# Crystals of space group F-43m screened for a target maximum atomic spin moment

The task is to find, among 11 crystals of space group F-43m, a crystal with a maximum atomic spin moment of 0.40 μB, within 0.10 μB. Candidates are calculated one after another with PBE in the unnamed code.

The mean nearest-neighbour distance of each candidate is known from earlier calculations and is listed in the following table.

| candidate | mean nearest-neighbour distance (Å) |
|---|---|
| CaLiTiH6 | 1.94 |
| GdMgHgPt | 3.03 |
| FeCoNi2 | 2.44 |
| BaSrHfRuO6 | 2.19 |
| TiNbCo4 | 2.49 |
| BaLiTiH6 | 2.01 |
| FeCoPt2 | 2.64 |
| Cr4AlCuTe8 | 2.66 |
| NbCo4Mo | 2.49 |
| FeCoPd2 | 2.62 |
| Ti2CoSi | 2.61 |

In earlier results for crystals of space group F-43m, the mean nearest-neighbour distance and the maximum atomic spin moment mostly rise together: a larger mean nearest-neighbour distance goes with a larger maximum atomic spin moment. This is used to select the next candidate. Starting with NbCo4Mo, the maximum atomic spin moment is found to be 0.67 μB. Too high. We move to a smaller mean nearest-neighbour distance and take FeCoNi2, whose mean nearest-neighbour distance is 2.44 Å. The result is 2.72 μB. The calculation for FeCoNi2 does not follow the rule of thumb, since it moved away from the target. The mean nearest-neighbour distance alone is therefore not decisive, and the search continues. Since the value lies above the target, BaLiTiH6 follows, with its smaller mean nearest-neighbour distance of 2.01 Å. It yields 0.55 μB. A linear estimate from the last two results suggests a mean nearest-neighbour distance of about 1.98 Å. The closest remaining candidate is CaLiTiH6, at 1.94 Å, which yields 0.49 μB. This agrees with the target of 0.40 μB within the tolerance, which identifies the crystal sought after four runs.